We want the share of F replaced by H at which Mg3CdF8 (Cmmm) has a formation energy of -2.318 eV/atom, give or take 0.200 eV/atom. To find it we run PBEsol calculations with VASP 6.6.1. What we have to work with is a fixed set of settings, namely 0, 25, 62.5, 75 and 100 %.

First we try 0 %. That gives -3.193 eV/atom.

An extreme setting was tried first, and its value is too low. The search therefore moves to the remaining side, starting with 25 %, which yields -2.443 eV/atom.

So we have hit the target of -2.318 eV/atom within the tolerance, and it took two runs in total.